For MoS2 (R3m), the mean nearest-neighbour distance depends on share of Mo replaced by W. Which value gives 2.4042 Å, within 0.0004 Å? PBE+D3(BJ) calculations in GPAW 26.7.0 decide. We may pick from 0, 33.3, 66.7 and 100 %. No other setting can be run.

The search begins at 33.3 %, with a result of 2.4012 Å. Too low, then. With one run, the direction is not yet clear. We try 0 % next and get 2.3993 Å. A straight line through the last two runs reaches the target near 86 %. The closest available setting is 100 %. It gives 2.4076 Å. Draw a straight line through the last two results. It hits the target at about 59 %. We run the nearest setting, 66.7 %, and get 2.4043 Å. This is close enough to 2.4042 Å. The answer is 66.7 %, with 2.4043 Å, after four runs.